**Band gap as the selection criterion among crystals that contain gallium**

Which of 11 crystals that contain gallium has a band gap of 3.8 eV, within 0.1 eV? To answer this, PBEsol+D3(BJ) calculations in GPAW were run for one candidate at a time. Before these calculations, the structures were relaxed with HSE06. Known values of the mean atomic mass for the candidates were as follows.

| candidate | mean atomic mass (u) |
|---|---|
| GaInCuAgSe4 (I-4) | 83.98 |
| ZnGaAgSe3 (Cm) | 79.98 |
| Zn2GaAgS4 (Ama2) | 54.57 |
| Zn2GaAgS4 (I-4) | 54.57 |
| GaSiO3 (P-31m) | 29.16 |
| Al5Ga3P4N4 (P1) | 32.75 |
| SrAlGaS4 (P4/nbm) | 44.65 |
| GaCuS2 (I-42d) | 49.35 |
| Ga4SbAs3 (Pm) | 78.18 |
| Al3Ga5P4N4 (P1) | 38.09 |
| Zn2GaAgS4 (I-42m) | 54.57 |

Earlier data on crystals that contain gallium linked a higher mean atomic mass with a smaller band gap in most cases. This relation, limited to crystals that contain gallium, directed the search.

1. The first candidate was ZnGaAgSe3, with a calculated band gap of 0.0 eV.
2. Below target, so the search moved to a lower mean atomic mass: GaSiO3 (29.16 u) gave 3.8 eV.

The match was found here, after two runs.